Finding the strain along [111] under uniaxial stress that gives KTaO3 (cubic perovskite) a chosen density

This section determines the strain along [111] under uniaxial stress that brings the density of KTaO3 (cubic perovskite) to 6.973 g/cm³ within 0.007 g/cm³. The calculations use rVV10 in Quantum ESPRESSO. Our calculations admit no settings other than -4.5, -3, -1.5 and 0 %.

The first run, at -3 %, gives 6.922 g/cm³.

The value so far is too low. Since stretching a crystal usually lowers its density, the next run moves to -4.5 %, which gives 6.969 g/cm³.

With this value inside the tolerance, the search stops. It takes two runs in all.